Share of Zn replaced by Mg as a handle on the lattice parameter c of Zn4CdTe5 (Cm)

Task: find the share of Zn replaced by Mg at which the lattice parameter c of Zn4CdTe5 (Cm) reaches 18.336 Å, within 0.020 Å. Each trial is a PBEsol calculation in VASP. Runs can only be set up at the following settings: 0, 37.5, 50, 75 and 100 %.

At 37.5 %, the first run gives 18.291 Å.

This is too low, and a single run does not show which way to go, so a second run is made at 0 %. It gives 17.976 Å.

That moved away from the target. Turning to the other side, a run at 50 % gives 18.376 Å.

The search ends without a match. The settings 37.5 % and 50 % are next to each other among those available, and 18.336 Å falls between their results, but neither result is within the tolerance. The nearest is 50 % at 18.376 Å, and a linear interpolation puts the target at roughly 44 %.